The task: find the biaxial strain in the (001) plane that gives ScAlO3 (C2/m) a density of 3.48 g/cm³, within 0.01 g/cm³. We use PBEsol in VASP. The available runs use 0, +1.5, +3 and +4.5 %, and nothing lies in between.

Starting at +4.5 %, we find 3.33 g/cm³.

The current result is too low. Since stretching a crystal usually lowers its density, the next run moves to +1.5 %, which gives 3.48 g/cm³. That is close enough to the target of 3.48 g/cm³, and the search ends here.